### Search of films with (100) faces that contain phosphorus for a wanted ionisation energy

Which of these 9 films with (100) faces that contain phosphorus has an ionisation energy of 4.8 eV, give or take 0.1 eV? One candidate at a time, r2SCAN calculations in the unnamed code answer that. Structures came from an earlier relaxation with PBEsol.

Here is the band gap for each candidate, taken from earlier calculations:

```
candidate	crystal structure	film	band gap (eV)
ZnBeGeSnP4(100)	I-4	8.1 Å	0.89
Li3PS4(100)	I-42m	5.5 Å	3.10
PaSbP(100)	–	9 Å, P at the surface	0.20
Zr4P4C(100)	I4/mmm	4.6 Å	0.69
Al5As2P3(100)	Imm2	5.9 Å	0.56
In5Sb2P3(100)	I-4m2	6.5 Å	0.27
AlB2PN2(100)	Imm2	5.1 Å	0.99
Ga5SbAs2P2(100)	Imm2	8.0 Å	0.86
AlIn2SbP2(100)	Imm2	10.5 Å	0.95
```

Earlier results for films with (100) faces that contain phosphorus show that those with a larger band gap mostly have a higher ionisation energy, which helps guide the choice. A first run on AlB2PN2(100) yields 5.4 eV. With the last result too high, PaSbP(100) follows (band gap 0.20 eV, which is smaller), and it gives 4.4 eV. The last two results, joined by a straight line, reach the target at a band gap of about 0.52 eV. So next is Al5As2P3(100), with 0.56 eV, giving 5.7 eV. Drawing a straight line through the last two points, the target sits near a band gap of 0.31 eV. The closest remaining candidate is In5Sb2P3(100) at 0.27 eV, which gives 4.8 eV. With that, the search is over, since this crystal meets the target within tolerance.